Which of 14 crystals of two elements has a shear modulus of 28.8 GPa, within 4.0 GPa? To find out, I calculated the shear modulus with PET-OMat-S in UPET 0.3.1 for one candidate after another.

Earlier calculations give the mean nearest-neighbour distance for all candidates. I list them below.

| candidate | mean nearest-neighbour distance (Å) |
|---|---|
| BP (zinc blende) | 1.97 |
| Cu3Au2 (C2/m) | 2.63 |
| CoCu2 (I4/mmm) | 2.49 |
| BeNi (CsCl type) | 2.25 |
| LiZn (CsCl type) | 2.67 |
| Ru5Mo3 (Pmm2) | 2.69 |
| Ac3Ge (P6_3/mmc) | 3.51 |
| Mg2Pb (antifluorite) | 2.99 |
| GaAs (wurtzite) | 2.49 |
| In2Cu (antifluorite) | 2.76 |
| Si3P4 (P-43m) | 2.29 |
| AlNi (CsCl type) | 2.50 |
| Fe7Ni (Cmmm) | 2.45 |
| Si9Sn (I-4) | 2.39 |

Among crystals of two elements, the earlier calculations mostly pair a larger mean nearest-neighbour distance with a lower shear modulus. I applied this rule only to crystals of two elements when choosing the next candidate.

1. I started with LiZn, whose shear modulus came out as 18.1 GPa.
2. To bring the value up, I turned to a crystal with a smaller mean nearest-neighbour distance. That was Cu3Au2, at 2.63 Å, which gave 27.1 GPa.

That matches the target of 28.8 GPa within the tolerance, which makes this crystal the one sought. The search took two runs.